For 11 crystals that contain silicon, the aim was to find one with a mean nearest-neighbour distance of 1.92 Å, within 0.03 Å. The mean nearest-neighbour distance was obtained one candidate at a time, with PET-MAD-S 1.6 in UPET 0.3.1.

The following table lists the mean atomic mass of each candidate, as already known:

```
candidate  structure  mean atomic mass (u)
ZnSiP2         P-4m2                    39
CdCuSi      P6_3/mmc                    68
Si5GeC4         Imm2                    26
Li2Si2O5        Ccc2                    17
ZrSi2PbO8       Pmmm                    40
W2MoSi6         C2/m                    70
NiSi            Pmmn                    43
ZrHfSi2O8        I-4                    38
ZrMoSi2         R-3m                    61
Si4Ge7Sn          Cm                    62
SiGe2       I4_1/amd                    58
```

Among crystals that contain silicon, earlier results indicate that the mean nearest-neighbour distance is mostly larger where the mean atomic mass is higher. This served as a guide in the search.

The first calculation was done for ZrMoSi2 and gave a mean nearest-neighbour distance of 2.55 Å. The result exceeded the target, and ZrHfSi2O8, whose mean atomic mass was 38 u, was chosen for its lower mean atomic mass. It gave 1.73 Å. The last two results, joined by a straight line, reach the target at a mean atomic mass of about 43 u. The candidate nearest to this, NiSi (43 u), gave 2.33 Å. A straight line through the last two results puts the target at a mean atomic mass of about 40 u. Of the candidates left, ZrSi2PbO8 comes nearest (40 u), and it gave 1.90 Å. This lies within the tolerance, and the search was stopped after four runs, with this crystal as the result.